## K2ReI6 (Fm-3m): finding the right share of I replaced by Cl for a target density

Take K2ReI6 (Fm-3m). Which share of I replaced by Cl gives it a density of 3.29 g/cm³, to within 0.05 g/cm³? We'll find out by running PBE in GPAW. The choices are 0, 33.3, 50, 83.3 and 100 %. Those are the only settings we can run.

At 0 %, the result is 4.48 g/cm³. That's our starting point.

Too high at the extreme setting. So we can drop that end and look only the other way. 33.3 % is next. The result is 4.13 g/cm³.

That step went the right way, but not far enough. So we go further, to 50 %. We get 3.87 g/cm³.

A linear estimate from the last two runs says about 87 %. Closest available is 83.3 %. It gives 3.39 g/cm³.

Right direction, too small a step. Next is 100 %. Result: 3.16 g/cm³.

So the search ends without a match. The target is 3.29 g/cm³. It sits between 83.3 % and 100 %. There is no setting between those two. The best we have is 83.3 %, which gives 3.39 g/cm³. A linear estimate puts the target at about 91 %.